## Finding a crystal with a given effective hole mass among crystals of space group R-3m

Our task is to find a crystal. It should have an effective hole mass of 1.249 mₑ, within 0.040 mₑ. The candidates are 14 crystals of space group R-3m, and we calculate them one by one with PBE+D3(BJ) in VASP. Earlier calculations give the band gap of each candidate. The table below lists these values.

<table>
<tr><th>candidate</th><th>band gap (eV)</th></tr>
<tr><td>LiInCl4</td><td>2.05</td></tr>
<tr><td>CdPtCl6</td><td>1.67</td></tr>
<tr><td>Sc2Se3</td><td>0.99</td></tr>
<tr><td>HfBrN</td><td>1.81</td></tr>
<tr><td>Si3Ge3N8</td><td>2.55</td></tr>
<tr><td>HfNCl</td><td>2.18</td></tr>
<tr><td>CdPtH6</td><td>2.86</td></tr>
<tr><td>ZrNCl</td><td>1.76</td></tr>
<tr><td>NiCl2</td><td>1.00</td></tr>
<tr><td>Bi2S3</td><td>0.57</td></tr>
<tr><td>HfIN</td><td>0.93</td></tr>
<tr><td>GeC</td><td>0.45</td></tr>
<tr><td>MnBi2Te4</td><td>0.30</td></tr>
<tr><td>CdPbI4</td><td>1.88</td></tr>
</table>

Here is a useful pattern from earlier results. Among crystals of space group R-3m, the effective hole mass is mostly larger when the band gap is larger. This guides the search. We start with CdPtCl6. The calculation gives 2.527 mₑ. This result is too high. So we pick a crystal with a smaller band gap. We choose GeC, whose band gap is 0.45 eV. It gives 0.762 mₑ. By a straight line through the last two points, the target lies near 0.79 eV in band gap. HfIN (0.93 eV) is nearest and gives 0.537 mₑ. This step did not help. The result for HfIN went the wrong way. The band gap is only a rough guide. So we keep searching. As the result falls short of the target, NiCl2, with a larger band gap of 1.00 eV, is calculated next and gives 1.241 mₑ. Here we have found the crystal we were looking for. No more candidates need checking.